# Search over strain along the line at right angles to a shortest lattice vector under uniaxial stress for the band gap of InS (single layer)

At which strain along the line at right angles to a shortest lattice vector under uniaxial stress does InS (single layer) have a band gap of 1.96 eV, within 0.01 eV? To be answered by PBE calculations in FLEUR. Relaxation was done separately, with PBEsol. Runs are available only at -1.5, -0.75, 0, +0.75 and +1.5 %.

First run at 0 % gives 2.01 eV. To see which way to go from a value that is too high, run at -0.75 %. It gives 2.05 eV. From a linear fit to the last two runs, target near +0.94 %. Closest setting +0.75 % gives 1.96 eV. The result is close enough to 1.96 eV. Search ends.